# Pressure as a handle on the lattice parameter b of NaZn2TlF6 (Pmm2)

At which pressure does the lattice parameter b of NaZn2TlF6 (Pmm2) come to 8.065 Å, within 0.010 Å? Calculations with SevenNet-0 in SevenNet answer this. Runs can only be set up at the following settings: 0, 2.5, 5 and 7.5 GPa.

We start at 0 GPa and obtain 8.257 Å. So far the result is too high, and it is known that pressure usually shortens the lattice parameters. The search therefore continues with 5 GPa and obtains 8.061 Å. Since this is within the tolerance, no further runs are needed. In total the search took two runs.